One of 11 films that contain tin is to be identified whose ionisation energy comes to 7.1 eV, within 0.1 eV. The candidates are calculated in turn with PBEsol in VASP 6.6.1. For each candidate, the table below gives the mean nearest-neighbour distance obtained in previous calculations.

\begin{tabular}{lrrr}
\hline
candidate & crystal structure & film & mean nearest-neighbour distance (Å) \\
\hline
Mg2Sn(110) & antifluorite & 9.5 Å & 2.88 \\
ZnSnO3(001) & C2/m & 5.9 Å & 1.93 \\
ZrSnS4(110) & Imma & 5.1 Å & 2.40 \\
Hf3Sn3S4O8(010) & – & 7 Å, S at the surface & 2.11 \\
Sn2Pb3Te3Se2(010) & Imm2 & 6.3 Å & 2.88 \\
SnSO(001) & P2\_13 & 11.5 Å & 2.17 \\
SiSnC(11-20) & P3m1 & 3.6 Å & 2.01 \\
SnPbTeSe(11-20) & R3m & 4.4 Å & 2.81 \\
Sn2TeS(010) & Cm & 6.4 Å & 2.68 \\
Mg6SiSn2(001) & Immm & 21.0 Å & 2.79 \\
Sn2TeSe(11-20) & R-3m & 8.6 Å & 2.82 \\
\hline
\end{tabular}

In earlier results for films that contain tin, the mean nearest-neighbour distance and the ionisation energy mostly move in opposite directions, a larger mean nearest-neighbour distance corresponding to a lower ionisation energy. This trend directs the search.

SnPbTeSe(11-20) is calculated first and gives 4.7 eV. Since the value is too low, the search moves to a smaller mean nearest-neighbour distance and takes SiSnC(11-20) (2.01 Å), which yields 5.1 eV. This is too low, so a crystal with a smaller mean nearest-neighbour distance is taken next: ZnSnO3(001), with a mean nearest-neighbour distance of 1.93 Å. It gives 7.6 eV. For the target of 7.1 eV, the required mean nearest-neighbour distance lies between 1.93 Å and 2.01 Å, as follows from the results collected and the rule applied in the search. No untried candidate has a mean nearest-neighbour distance within these bounds, so the search closes with no match. The closest result was that of ZnSnO3(001), 7.6 eV.